Here the biaxial strain in the (010) plane serves as the setting to be tuned. The goal is a density of 4.96 g/cm³ for Cs2Pb2Br5Cl (Fmm2), within 0.01 g/cm³, as calculated with PBEsol in VASP 6.6.1. Each calculation must use one of the settings -2.4, -1.6, -0.8 and 0 %. Settings outside this list are not available.

The initial setting is 0 %. It gives 4.84 g/cm³. The last result was too low. The correction follows from the fact that stretching a crystal usually lowers its density. The next run was made at -0.8 %. This gave 4.90 g/cm³. A linear estimate from the last two results points to about -1.60 %. The run at -1.6 %, the closest available setting, gives 4.96 g/cm³. With this result, the target of 4.96 g/cm³ is met within the tolerance. The search is complete.